**Choosing from films with (10-11) faces on the basis of surface energy**

Which of 11 films with (10-11) faces has a surface energy of 1.6 J/m², within 0.1 J/m²? The surface energy is calculated for one candidate at a time with PET-OMAD-S in UPET. The following table gives, for each candidate, the mean nearest-neighbour distance as found in earlier calculations.

<table>
<tr><th>candidate</th><th>crystal structure</th><th>film</th><th>mean nearest-neighbour distance (Å)</th></tr>
<tr><td>GeSb2Te2Se2(10-11)</td><td>R-3m</td><td>11.0 Å</td><td>2.727</td></tr>
<tr><td>Ga3Ge2(10-11)</td><td>R-3m</td><td>7.9 Å</td><td>2.661</td></tr>
<tr><td>CdIr4(10-11)</td><td>R-3m</td><td>7.1 Å</td><td>2.612</td></tr>
<tr><td>Li3Al2(10-11)</td><td>R-3m</td><td>11.1 Å</td><td>2.713</td></tr>
<tr><td>Li3Ga2(10-11)</td><td>R-3m</td><td>10.9 Å</td><td>2.632</td></tr>
<tr><td>GeSb2Te4(10-11)</td><td>R-3m</td><td>7.3 Å</td><td>2.821</td></tr>
<tr><td>In4Te3(10-11)</td><td>R-3m</td><td>7.4 Å</td><td>2.958</td></tr>
<tr><td>InAuSn(10-11)</td><td>R-3m</td><td>8.0 Å</td><td>2.737</td></tr>
<tr><td>Mg3P2(10-11)</td><td>P-3m1</td><td>12.5 Å</td><td>2.511</td></tr>
<tr><td>SiC4(10-11)</td><td>R-3m</td><td>4.8 Å</td><td>1.521</td></tr>
<tr><td>In2O3(10-11)</td><td>R-3c</td><td>9.2 Å</td><td>2.068</td></tr>
</table>

For films with (10-11) faces, earlier calculations indicate that the surface energy is mostly lower where the mean nearest-neighbour distance is larger. The selection of candidates follows this trend.

The first calculation, for InAuSn(10-11), yields 0.7 J/m². With the result below the target, Mg3P2(10-11) follows, having a mean nearest-neighbour distance of 2.511 Å, which is smaller. Its result is 1.0 J/m². A linear estimate from the last two results places the target near a mean nearest-neighbour distance of 2.059 Å. The closest remaining candidate is In2O3(10-11), at 2.068 Å, which yields 1.6 J/m². That result is within the tolerance, and this crystal is therefore the one sought.